To find which of 13 crystals that contain rhodium has a longitudinal speed of sound of 4.900 km/s within 0.100 km/s, I calculated the candidates one by one with MACE-MPA-0 in MACE. The volume per atom of each candidate is known from earlier calculations and is listed below.

```
candidate	structure	volume per atom (Å³)
Al3Rh2Ru	P-3m1	13.5
FeRh	CsCl type	13.7
AlCu6Rh	P-6m2	12.6
Co2RhIr	R-3m	13.0
EuRh2SiAs	Cmcm	18.0
Li4MgRh2Pb	R3m	16.1
RhPb	P6/mmm	21.5
Fe5Rh4Ir	P4/m	13.7
CoCuAgRh	P1	14.0
AlAgRhRu	F-43m	14.9
V7Rh	Im-3m	13.5
Al4CoPtRh2	Cmmm	13.3
LaRhSb	P-62m	23.3
```

I picked the next candidate using a trend seen in earlier results for crystals that contain rhodium, where those with a larger volume per atom mostly have a lower longitudinal speed of sound.

The longitudinal speed of sound of RhPb, the first candidate, is 3.705 km/s. Because this is too low, I picked EuRh2SiAs next, with a smaller volume per atom (18.0 Å³). The calculation yields 4.216 km/s. The last two results, joined by a straight line, point to a volume per atom of about 13.3 Å³. Among those left, Al4CoPtRh2 is closest, at 13.3 Å³. It yields 5.794 km/s. A linear estimate from the last two points gives a volume per atom of about 16.0 Å³, so I chose Li4MgRh2Pb, whose volume per atom of 16.1 Å³ is the nearest among the remaining candidates. This gives 3.683 km/s. Drawing a straight line through the two most recent results gives a volume per atom of roughly 14.5 Å³. I therefore calculated AlAgRhRu (14.9 Å³), the nearest candidate left, and obtained 4.940 km/s. With this result, the crystal meets the target value 4.900 km/s, and no further candidates were needed.